The question is which of 9 crystals that contain platinum has a density of 10.15 g/cm³, within 0.20 g/cm³. The density is calculated one candidate at a time with MACE-MPA-0 in MACE. Each candidate's mean atomic mass is already known. The table below shows these values.

| candidate | structure | mean atomic mass (u) |
|---|---|---|
| Ni12PdPt2 | C2/m | 80.06 |
| NbPt3 | Cu3Au type | 169.54 |
| PtSn4 | P4/nbm | 133.98 |
| Na2PtC2 | P-3m1 | 53.02 |
| Pd5Pt3 | Cmm2 | 139.67 |
| ZrPtGe2 | P4/nmm | 107.89 |
| LiPt4Bi2P | P4/mmm | 154.52 |
| MnCo3Pd2Pt2 | Pmmm | 104.34 |
| CaPt5 | P6/mmm | 169.25 |

Among crystals that contain platinum, a higher mean atomic mass mostly goes with a higher density. The search uses this rule to choose the next candidate. First, PtSn4 is calculated. The result is 9.02 g/cm³. The target is higher than this result. A candidate with a higher mean atomic mass is therefore chosen. LiPt4Bi2P, at 154.52 u, gives 10.30 g/cm³. This crystal fulfils the target of 10.15 g/cm³. The search is complete.